Using LDA in GPAW, I went through 9 crystals that contain oxygen one at a time to find one with a density of 7.11 g/cm³, allowing 0.20 g/cm³. The mean atomic mass of each candidate was already known and is listed below.

```
candidate  structure  mean atomic mass (u)
GaBiSeO6        P312                    50
TaO        rock salt                    98
HfSiO         P4/nmm                    74
ScTlO2          R-3m                    70
Bi2TeO2       I4/mmm                   116
BaZr2PbO6         Cm                    62
Si2GeO6         C222                    25
ZrHfO4          Cmmm                    56
LaVO4       I4_1/amd                    42
```

In earlier results for crystals that contain oxygen, the density was mostly higher when the mean atomic mass was higher, which I used to pick the next candidate. The first candidate was Si2GeO6, and its density came out as 2.85 g/cm³. That was too low, so I took a crystal with a higher mean atomic mass next: ZrHfO4, with a mean atomic mass of 56 u. It gave 7.55 g/cm³. The last two points, on a straight line, pointed to a mean atomic mass of about 53 u. Among the remaining crystals, GaBiSeO6 with 50 u was closest. It gave 7.09 g/cm³. That matched the target of 7.11 g/cm³ within the tolerance, which made this crystal the answer.